Calculations with PBEsol in VASP 6.6.1 were made to find at which pressure the mean nearest-neighbour distance of Sr2ZrTiO6 (P4mm) would come to 2.0742 Å, with a tolerance of 0.0005 Å. No settings other than 0, 2, 4 and 6 GPa could be used for the runs.

The search began at 0 GPa, where the value came out at 2.0771 Å. The current result was too high. As pressure usually brings the atoms closer together, the setting was moved to 2 GPa, where the value came out at 2.0744 Å. Since the value was within the tolerance, the search concluded, having required two runs in all.